**Locating the biaxial strain in the (110) plane that gives YInF6 (P4/mmm) a chosen volume per atom**

This brief seeks the biaxial strain in the (110) plane that brings the volume per atom of YInF6 (P4/mmm) to 19.313 Å³ within 0.030 Å³, using r2SCAN+SOC in the unnamed code. Calculations are restricted to -1.5, -0.75, 0, +0.75 and +1.5 %, with no values in between.

A first run at −1.5 % yields 18.863 Å³. Current value: too low. As stretching a crystal usually gives it more volume, the search turns to −0.75 %, which returns 19.016 Å³. Drawing a straight line through the last two results gives about +0.71 %, so the next run is at +0.75 %, the nearest setting. It gives 19.317 Å³. That is close enough to 19.313 Å³, and the search finishes here.